From 11 crystals that contain sulfur, find one with a density of 6.3 g/cm³, to within 0.1 g/cm³. Candidates are calculated singly with MACE-MPA-0+D3(BJ) in MACE 0.3.16.

Already available for every candidate is its mean atomic mass:

| candidate | structure | mean atomic mass (u) |
|---|---|---|
| InCdSbS | R3m | 95.26 |
| Zn2Cd2Te2SeS | Amm2 | 90.23 |
| HfS2 | CdI2 type | 80.87 |
| AlGaP2S8 | C2 | 34.59 |
| Bi4Sb4TeSe5S6 | Pm | 101.89 |
| HfSn3S8 | C2/m | 65.92 |
| La4C4SO3 | Cm | 56.98 |
| ZrTiS4 | P-3m1 | 44.56 |
| GaTlSeS | P3m1 | 96.28 |
| CdAg2GeS4 | Pmn2_1 | 66.13 |
| Zn3Bi2S2Cl8 | C2/m | 64.12 |

Among crystals that contain sulfur, a higher mean atomic mass has mostly gone with a higher density in earlier results, so the search uses this as a guide.

Candidate one, HfSn3S8, has a density of 5.0 g/cm³. Below the target: a higher mean atomic mass is needed, and Zn2Cd2Te2SeS, at 90.23 u, gives 5.4 g/cm³. Too low. Next is GaTlSeS, chosen for its higher mean atomic mass of 96.28 u, and it gives 6.1 g/cm³. The result lies below the target, so Bi4Sb4TeSe5S6, whose mean atomic mass is higher at 101.89 u, is tried. It gives 6.4 g/cm³. Match found. The search is complete after four runs.